Among 13 crystals that contain tellurium, one with a minimum direct gap of 1.40 eV, within 0.04 eV, is sought. Each candidate gets its own HSE03 calculation in VASP 6.6.1. Structures were relaxed beforehand with r2SCAN+D3(BJ).

The table gives the mean atomic mass of each candidate, known in advance.

```
candidate          mean atomic mass (u)
BiSb3Te3Se3 (R3m)                   119
BiSb3Te5Se (R3m)                    129
ScSbTe2Se (R3m)                     100
InSbTe2Se (R3m)                     114
Mo2TeSe3 (Imm2)                      93
W4TeSe4S3 (P3m1)                    106
Mo2TeSeS2 (P3m1)                     77
Mo4TeSe4S3 (P3m1)                    77
Bi4Te3S3 (R3m)                      131
W2TeS3 (Pmc2_1)                      99
Bi3SbTe6 (R3m)                      151
BiSbTe3 (R3m)                       143
BiSbTe2Se (P2/m)                    133
```

Earlier results for crystals that contain tellurium show that those with a higher mean atomic mass mostly have a smaller minimum direct gap. This guides the choice. The first candidate is Mo2TeSe3. Its minimum direct gap comes out as 1.09 eV. Since the value is too low, Mo2TeSeS2 is tried next for its lower mean atomic mass of 77 u. It gives 1.39 eV. The search ends here, with this crystal as the answer.